**GaIn3Se4 (P3m1): strain along [11-20] under uniaxial stress for a specified minimum direct gap**

Task: find the strain along [11-20] under uniaxial stress at which the minimum direct gap of GaIn3Se4 (P3m1) reaches 0.22 eV, within 0.01 eV. Calculations with LDA in SIESTA answer this. All structures had been relaxed with r2SCAN+D3(BJ) before these calculations. The available settings are limited to -2.4, -1.6, -0.8 and 0 %. No other values can be run.

A first calculation at -2.4 % yields 0.37 eV. The first run already used a setting at the end of the range, and its value came out too high. That leaves only the settings on one side of it, so the next run uses -0.8 %. It gives 0.27 eV. A linear estimate from the last two runs puts the target at about 0.00 %. The run at 0 %, the closest setting, gives 0.22 eV. That meets the target within the tolerance. The search stops here after three runs.